The aim here is to find the pressure for which Mg2SiGeN4 (I-4) has a mean nearest-neighbour distance of 1.840 Å, to within 0.001 Å. Calculations were carried out with VASP at the PBEsol level. Runs are available at 0, 2.5, 5 and 10 GPa and at no other settings.

We began at 0 GPa, which yields 1.855 Å. Because pressure usually brings the atoms closer together, a result that is too high points towards 5 GPa. The calculation at that setting gives 1.840 Å. With the target of 1.840 Å now matched within the tolerance, the search ends after two runs.